The question in this section is which of 10 crystals that contain caesium has a band gap of 4.0 eV, to within 0.2 eV. The band gap was calculated one candidate at a time with PBE+D3 in GPAW. The crystal structures had already been relaxed with PBE before these calculations were done.

The following table lists the known mean atomic mass of each candidate.

| candidate | mean atomic mass (u) |
|---|---|
| CsPH2O4 (P2_1) | 28.7 |
| Cs4LiAgBi2 (C2/m) | 133.1 |
| Cs2Zn3SN2 (P6/mmm) | 65.3 |
| Cs2LiLaI6 (Fm-3m) | 117.3 |
| CsPbCl3 (Amm2) | 89.3 |
| CsPbCl2F (Cmmm) | 86.0 |
| CsAsH2O4 (P2_1) | 34.2 |
| Cs2LiLaCl6 (Fm-3m) | 62.4 |
| CsSbH2O4 (P2_1) | 40.1 |
| Cs2LiLaBr6 (Fm-3m) | 89.1 |

The choice of candidates was guided by earlier results for crystals that contain caesium, in which a higher mean atomic mass is mostly accompanied by a smaller band gap.

First, Cs2Zn3SN2 was calculated, and the result is 0.3 eV.

Since the result is too low, I moved to CsPH2O4, whose mean atomic mass is lower at 28.7 u, and this gives 5.1 eV.

A linear estimate based on the last two results suggests a mean atomic mass of about 37.1 u. Of the remaining crystals, CsAsH2O4 (34.2 u) lies nearest to this, and its result is 3.9 eV.

The result is within the tolerance of the target, which means this is the crystal being looked for. The search took three runs.